Calculations with GFN1-xTB, run in tblite 0.8.0, are made one candidate at a time to find which of 14 crystals that contain aluminium reaches a shear modulus of 27.2 GPa, within 0.4 GPa. The table lists the mean nearest-neighbour distance of each candidate, taken from earlier calculations.

```
candidate           mean nearest-neighbour distance (Å)
Al3BAs2P2 (P3m1)                                  2.255
Al3Ga4As7 (R3m)                                   2.446
Al4AsP3 (Amm2)                                    2.392
Al4GaInP6 (Cm)                                    2.408
AlGa2In2P5 (I-4m2)                                2.467
AlGaInAs3 (Fdd2)                                  2.439
AlB3P4 (P-4m2)                                    2.067
Al3GaIn6P10 (C2)                                  2.489
Al5GaAs3P3 (Pmm2)                                 2.393
AlGa2In3P6 (P3m1)                                 2.478
Al8As7P (Pmm2)                                    2.402
Al6AsP5 (P-4m2)                                   2.400
Al4GaIn3As2P6 (Cm)                                2.414
Al4As3P (P-4m2)                                   2.401
```

The choice here is guided by earlier results for crystals that contain aluminium: a larger mean nearest-neighbour distance mostly comes with a lower shear modulus.

We start with AlGaInAs3, which gives 20.6 GPa. This is too low, so a crystal with a smaller mean nearest-neighbour distance is tried next: Al4AsP3, whose mean nearest-neighbour distance is 2.392 Å. It gives 35.8 GPa. A linear estimate based on the last two results points to a mean nearest-neighbour distance of about 2.419 Å, and Al4GaIn3As2P6, the nearest remaining candidate at 2.414 Å, yields 27.4 GPa. This crystal meets the target within the tolerance, which ends the search after three runs.